Target: band gap of 1.74 eV (tolerance 0.07 eV). Candidates: 13 crystals that contain tin. Method: vdW-DF2, SIESTA, one candidate per run. All structures had been relaxed beforehand using PBE.

The following table lists the known mean atomic mass of each candidate.

| candidate | mean atomic mass (u) |
|---|---|
| HfTi2Ni3Sn3 (Imm2) | 90 |
| BaSnS3 (Imma) | 70 |
| BaSnO3 (Imma) | 61 |
| GeSnS2 (Cm) | 64 |
| SnO2 (P3_121) | 50 |
| NiAuSn8 (C222) | 121 |
| La2SnO4 (I4/mmm) | 66 |
| MgSnN2 (P3m1) | 43 |
| Mg3ZnSi2Sn2N8 (C2) | 34 |
| Cs2SnI4Br2 (I4/mmm) | 117 |
| InNiAuSn (P3m1) | 122 |
| WSnO5 (Pmn2_1) | 55 |
| MgZn3Si2Sn2N8 (C2) | 39 |

The choice of the next candidate follows a trend seen in earlier results for crystals that contain tin: a higher mean atomic mass mostly comes with a smaller band gap.

1. The first candidate is InNiAuSn. Its band gap is 0.00 eV.
2. This is too low, so a crystal with a lower mean atomic mass is next: WSnO5, with 55 u. It gives 0.86 eV.
3. Since the value is below the target, MgZn3Si2Sn2N8 is chosen for its lower mean atomic mass (39 u). Result: 1.71 eV.

The result matches 1.74 eV, so this crystal is the one sought. The search ends after three runs.